The share of F replaced by Cl required for Rb2KAsF6 (Fm-3m) to have a density of 2.612 g/cm³, within a tolerance of 0.040 g/cm³, is found through a series of SevenNet-l3i5+D3(BJ) calculations in SevenNet 0.13.0. Runs can be carried out at 0, 50, 83.3 and 100 %, and at no other setting.

The first run, at 0 %, gives 3.444 g/cm³. The value from the first run, made at the end of the available range, is too high. The search accordingly moves to the settings that remain on one side, beginning with 83.3 %, which gives 2.749 g/cm³. A linear estimate from the last two results places the target near 100 %. The closest setting available, 100 %, yields 2.614 g/cm³. This satisfies the tolerance, which concludes the search.

The following table gives all runs in the order in which they were carried out.

| share replaced (%) | density (g/cm³) |
|---|---|
| 0 | 3.444 |
| 83.3 | 2.749 |
| 100 | 2.614 |